**A search of crystals of three elements for a given band gap**

The target is a band gap of 6.1 eV, within 0.2 eV, among 9 crystals of three elements. Calculations with HSE06+D3(BJ)-ATM in the unnamed code were done for one candidate at a time. The crystal structures had already been relaxed with PBEsol before these calculations were done.

The mean atomic mass of each candidate is already known and is listed in the table below.

```
candidate,mean atomic mass (u)
Ga2InP3 (I-4m2),57.9
NaPN2 (I-42d),20.5
Ga3InO6 (R3),42.0
Ti2SnO6 (C2),34.5
Ga3AlAs4 (R3m),67.0
MgZnSe2 (R3m),61.9
LiBiSe3 (R-3c),90.6
CuScO2 (R-3m),35.1
Ga2InAs3 (I-4m2),79.8
```

Among crystals of three elements, previous results show that the band gap is mostly smaller where the mean atomic mass is higher, so the choice was guided by the mean atomic mass.

First, Ga3InO6 was calculated, and the result is 3.9 eV. The result falls short of the target, so Ti2SnO6 was chosen for its lower mean atomic mass (34.5 u). It gives 5.4 eV. Since the result is too low, I moved to NaPN2, whose mean atomic mass is lower at 20.5 u, and this gives 6.2 eV. This lies close enough to the target of 6.1 eV, so the search ended with this crystal after three runs.